## Choice of strain along [11-20] under uniaxial stress for a required minimum direct gap in Pt2SnSe3S3 (P3m1)

We need the strain along [11-20] under uniaxial stress that brings the minimum direct gap of Pt2SnSe3S3 (P3m1) to 1.171 eV, within 0.009 eV. Runs are made with GLLB-SC in GPAW. The crystal structures were relaxed beforehand with r2SCAN+D3(BJ). The calculations cover -0.75, 0, +0.75 and +1.5 %. No other settings are available.

Start at 0 %. Result: 1.256 eV.

Too high, and one point cannot show the trend. Second run at +0.75 %: 1.172 eV. This is within the tolerance. The search ends after two runs.